In this example we search for a value of the biaxial strain in the (001) plane. At that value, the volume per atom of Al2GaInAs3P (Pm) should be 23.66 Å³, give or take 0.03 Å³. We use MS2 in GPAW for every run. Keep in mind that only a few settings are available. They are 0, +0.5, +1 and +1.5 %.

We begin at 0 %. The first run gives 23.48 Å³. The current value is too low. Here the physics helps, since stretching a crystal usually gives it more volume. The next setting is therefore +1 %. It gives 23.81 Å³.

A linear estimate from the last two runs points to about +0.55 %. We cannot use that exact value. The closest setting is +0.5 %, and it gives 23.65 Å³. This is within the tolerance. So the search stops here.

For reference, the following table collects all the runs in the order we made them.

| strain (%) | volume per atom (Å³) |
|---|---|
| 0 | 23.48 |
| 1 | 23.81 |
| 0.5 | 23.65 |